For Ti2PdPtSi4 (Pm), we seek the pressure at which the mean nearest-neighbour distance comes to 2.4124 Å within 0.0020 Å, using PBE calculations in VASP 6.6.1. Calculations are available only at 0, 2.5, 5, 7.5 and 10 GPa, so the answer must be chosen from these settings.

At 0 GPa, the starting point, the result is 2.4536 Å. Because pressure usually brings the atoms closer together, a value that is too high calls for a move to 5 GPa. That setting gives 2.4314 Å. A linear estimate from the last two results puts the target at about 9.3 GPa, so the run is made at 10 GPa, the closest setting available, and gives 2.4129 Å. This meets the target of 2.4124 Å within the tolerance, and no further runs are needed.

The table that follows gives each run in turn, from first to last.

```
pressure (GPa)  mean nearest-neighbour distance (Å)
0                                            2.4536
5                                            2.4314
10                                           2.4129
```